This entry searches for the pressure at which the lattice parameter a of W3Mo5N8 (P3m1) is 2.8197 Å, allowing 0.0006 Å. MACE-MPA-0 calculations in MACE supply the values. For reference, the settings that can be run are 0, 2, 4 and 6 GPa. Values in between cannot be computed directly.

The first run, at 0 GPa, gives 2.8241 Å.

The value so far is too high. Since pressure usually shortens the lattice parameters, the next run moves to 2 GPa, which gives 2.8196 Å.

The result is within the tolerance, so no further runs are needed. The search took two runs in total.

Interpolated between the runs, 2.8197 Å exactly corresponds to roughly 1.96 GPa.